NbMnAlCo (F-43m): finding the right biaxial strain in the (001) plane for a target volume per atom

What biaxial strain in the (001) plane puts the volume per atom of NbMnAlCo (F-43m) at 12.612 Å³? Within 0.010 Å³ is good enough. We try settings one by one with PBEsol in VASP 6.6.1. Runs are possible at -1.5, -1, -0.5 and 0 %. That's the full list.

At 0 %, the result is 12.696 Å³. That's our starting point.

Our value is too high. Because stretching a crystal usually gives it more volume, the next step is -0.5 %. It gives 12.618 Å³. Close enough to 12.612 Å³. We can stop.